There are 12 crystals that contain barium to choose from, and the goal is a formation energy of -1.6717 eV/atom within 0.1000 eV/atom. Candidates are calculated in turn with r2SCAN in the unnamed plane-wave code. Here is the mean atomic mass for all candidates, which was known beforehand.

| candidate | structure | mean atomic mass (u) |
|---|---|---|
| BaSrZr2O6 | Pmm2 | 50 |
| BaSrAgSbO6 | I-4 | 55 |
| Ba3C | P6_3/mcm | 106 |
| Ba2CaPb3O9 | P-3m1 | 72 |
| Ba2AlOsSe6 | Fm-3m | 97 |
| Ba2ScNbO6 | P4/mmm | 51 |
| BaTiAg2S4 | I222 | 66 |
| BaTi2PbO6 | Amm2 | 54 |
| Ba2ZrNbO6 | P4/mmm | 55 |
| BaSrPb2O6 | P4/mmm | 74 |
| Ba2ZrTiO6 | P4/mmm | 51 |
| BaPdO3 | P6_3/mmc | 58 |

Among crystals that contain barium, a higher mean atomic mass has mostly gone with a higher formation energy in earlier results, so the next candidate is chosen accordingly.

Starting with BaSrAgSbO6, the calculated formation energy is -1.9039 eV/atom.

Since the value falls short, a candidate with a higher mean atomic mass comes next. That is BaPdO3 (58 u), which gives -1.6417 eV/atom.

This is close enough to -1.6717 eV/atom, and the search ends here after two runs.